We look for a crystal with a band gap of 2.6 eV, allowing 0.1 eV. There are 13 candidates, all crystals of space group C2/m that contain sulfur. The calculations use HSE06 in VASP 6.6.1, one candidate at a time. All structures had been relaxed with PBE+D3(BJ) first. That is a different method from the one used here.

Known values of the mean atomic mass for all candidates:

| candidate | mean atomic mass (u) |
|---|---|
| WSeS | 98 |
| Sb2As2Te3S3 | 87 |
| Bi2Sb2Te3S3 | 114 |
| Bi4Te4SeS | 146 |
| PtSn3S8 | 67 |
| WMoS4 | 68 |
| Zr2PtSnS8 | 63 |
| NiPS3 | 37 |
| WTeS | 114 |
| Sb2S3 | 68 |
| HfSn4S10 | 65 |
| NbS2Br2 | 63 |
| MgHgS10 | 45 |

For crystals of space group C2/m that contain sulfur, those with a higher mean atomic mass mostly have a smaller band gap. This guides the choice. First candidate: Bi4Te4SeS. Result: 0.4 eV. Below the target. The next candidate, MgHgS10, has a lower mean atomic mass of 45 u. It gives 0.8 eV. The value is too low. A lower mean atomic mass should help, so we try NiPS3 (37 u). It gives 2.6 eV. This crystal matches the target. The search ends.